The task is to find, among 11 crystals of four elements, a crystal whose formation energy is -0.3433 eV/atom within 0.0800 eV/atom. Calculations with PBEsol in VASP 6.6.1 treat one candidate after another.

The candidates and their volumes per atom, as found in earlier calculations, are these:

| candidate | volume per atom (Å³) |
|---|---|
| ZrHfSn2S8 (C2/m) | 22.96 |
| AuSbTe2O8 (P2) | 14.92 |
| SrMo2PbO8 (I-4) | 14.56 |
| HgPb5Se2S4 (P-6m2) | 31.46 |
| LaNbPb2O6 (Fm-3m) | 15.73 |
| Al3GaIn2As6 (Cm) | 24.53 |
| TaNbB2O8 (Pmma) | 8.84 |
| NbGaGeC (P3m1) | 15.91 |
| HfSiSn2O8 (Pm) | 11.14 |
| MgZn3Cd2O6 (Cm) | 13.23 |
| Al2GaB3N6 (P3m1) | 8.32 |

The choice of candidate follows a pattern seen earlier for crystals of four elements. Where the volume per atom is larger, the formation energy is mostly higher as well.

Starting with ZrHfSn2S8, we obtain a formation energy of -0.9439 eV/atom. This is too low, so a crystal with a larger volume per atom is next: Al3GaIn2As6, with 24.53 Å³. It gives -0.3183 eV/atom. The search stops here, since this crystal meets the requirement. It took two runs.